Which share of Se replaced by S gives Y4P2Se3 (P-43m) a formation energy of -1.23 eV/atom, within 0.01 eV/atom? Runs with PBE in GPAW settle it. Calculations can be done at 0, 33.3, 66.7 and 100 % and at no other setting.

First run: 66.7 %, result -1.33 eV/atom. That is too low, and one run does not show which way to go. A second run at 100 % gives -1.38 eV/atom.

A straight line through the two latest runs points to about 0 %. The run at 0 %, closest to it, gives -1.23 eV/atom. That result is close enough to -1.23 eV/atom. The search stops after three runs.

Below are the runs in sequence, as described above.

```
share replaced (%),formation energy (eV/atom)
66.7,-1.33
100,-1.38
0,-1.23
```